## The density of EuPd2Sn2 (P4/nmm) as a function of the biaxial strain in the (100) plane

We seek the biaxial strain in the (100) plane at which EuPd2Sn2 (P4/nmm) has a density of 9.04 g/cm³. A deviation of 0.01 g/cm³ is accepted. The density is calculated with PBEsol, using VASP. Calculations are available only at the following settings: -1.5, -0.75, 0, +0.75 and +1.5 %.

At +1.5 %, the starting point, the value is 9.00 g/cm³.

The current value is too low. We recall that stretching a crystal usually lowers its density. This points to 0 % as the next setting, and the calculation gives 9.09 g/cm³.

A straight line through the last two runs reaches the target at about +0.83 %. The nearest available setting is +0.75 %. It gives 9.04 g/cm³.

The target of 9.04 g/cm³ is thus met. The search required three runs.

For reference, the runs are listed below in the order in which they were made.

```
strain (%)  density (g/cm³)
1.5                    9.00
0                      9.09
0.75                   9.04
```